Ionisation energy as a selection criterion within films with (10-10) faces

The question here is which of 10 films with (10-10) faces has an ionisation energy of 4.860 eV, within 0.060 eV. The ionisation energy was calculated with PBEsol in VASP 6.6.1, for one candidate at a time. Before these calculations, the structures were relaxed with a different method, PBE. Earlier calculations give the band gap of every candidate. These values are collected in the table below.

```
candidate	crystal structure	film	band gap (eV)
AlGa2In3As3P3(10-10)	P31m	12.3 Å	0.977
SiC(10-10)	wurtzite	13.4 Å, H-capped	2.478
KAlMo2O8(10-10)	P-3m1	9.7 Å	0.594
Cs2BrCl(10-10)	R-3m	5.9 Å	3.963
B6As2PN3(10-10)	P31m	13.4 Å	0.248
GaN(10-10)	wurtzite	13.9 Å	1.449
TiSiC2(10-10)	P6_3mc	14.0 Å	0.493
BaLiBi(10-10)	P-62m	14.5 Å	0.445
CdS(10-10)	P6_3mc	10.9 Å	1.133
HgSe(10-10)	P3_221	4.9 Å	0.863
```

In earlier results for films with (10-10) faces, the band gap and the ionisation energy mostly rise together, so that a larger band gap goes with a higher ionisation energy. We use this to pick candidates.

1. A first calculation for AlGa2In3As3P3(10-10) gives 4.984 eV.
2. The value lies above the target. A crystal with a smaller band gap is therefore next: HgSe(10-10), whose band gap is 0.863 eV. It gives 5.313 eV.
3. The rule of thumb fails for HgSe(10-10), whose result lies further from the target. The band gap alone does not determine the outcome, so we proceed with further candidates. Since the result is too high, we moved to a smaller band gap and calculated BaLiBi(10-10) (0.445 eV), obtaining 2.665 eV.
4. A linear estimate from the last two results places the target near a band gap of 0.791 eV. The closest remaining candidate is KAlMo2O8(10-10), at 0.594 eV, which gives 6.371 eV.
5. This is too high, so the next candidate should have a smaller band gap. We chose TiSiC2(10-10), with a band gap of 0.493 eV, which gives 4.866 eV.

With this result, the crystal is identified after five runs.